Target: a shear modulus of 113 GPa, within 1 GPa. Candidates: 10 crystals that contain caesium. I calculate them one by one with PET-MAD-S 1.6, in UPET. Each candidate's volume per atom, taken from earlier calculations, is shown below.

| candidate | volume per atom (Å³) |
|---|---|
| Cs3RbAu4 (Im-3m) | 37.5 |
| CsRe2BiO8 (P-3m1) | 22.6 |
| Cs2Na2PBr (P4mm) | 35.1 |
| Cs3RbLi2In2I12 (R3m) | 41.2 |
| Cs3K2Cl5 (P4/mmm) | 32.0 |
| CsHg4As3 (P4/mmm) | 28.9 |
| Cs2TiWCl6 (P-3m1) | 26.6 |
| Cs2Se (P6_3/mmc) | 41.0 |
| CsWN2F (P4/mmm) | 14.4 |
| Cs2PtCl5F (I4mm) | 29.5 |

My choice follows earlier results for crystals that contain caesium, in which the shear modulus is mostly lower where the volume per atom is larger.

1. Starting with CsRe2BiO8: 6 GPa.
2. Too low a result was obtained, and the next candidate, CsWN2F, was picked for its smaller volume per atom of 14.4 Å³. Its result is 113 GPa.

This crystal fits, which ends the search.